A mean nearest-neighbour distance of 1.9116 Å, within 0.0200 Å, is sought among 12 crystals that contain tantalum. Candidates are calculated one after another with PBEsol in VASP. The mean atomic mass is already available for each candidate. It is shown in the table.

```
candidate,mean atomic mass (u)
LiTaO3 (R3c),47
HfTa3N4 (P-6m2),97
TiTaV2O8 (Pm),38
Sr2HfTaO6 (C2/m),63
TaVSi2Ge2 (C2),72
TaNb2P3 (Imm2),77
Sr2YTaO6 (I4/m),54
TiTaC2 (P-4m2),63
TaNbCo4 (R-3m),85
HfTaWN3 (Imm2),98
Ta2SeC (Imm2),113
TiTa (Pmm2),114
```

For crystals that contain tantalum, earlier results link a higher mean atomic mass with a larger mean nearest-neighbour distance in most cases. The choice of the next candidate followed this rule. TaVSi2Ge2 is calculated first. Its mean nearest-neighbour distance comes out as 2.5439 Å. The result is too high. The next crystal, TiTaV2O8, has a lower mean atomic mass of 38 u. It yields 1.9167 Å. This crystal is the one sought. The search needed two runs in total.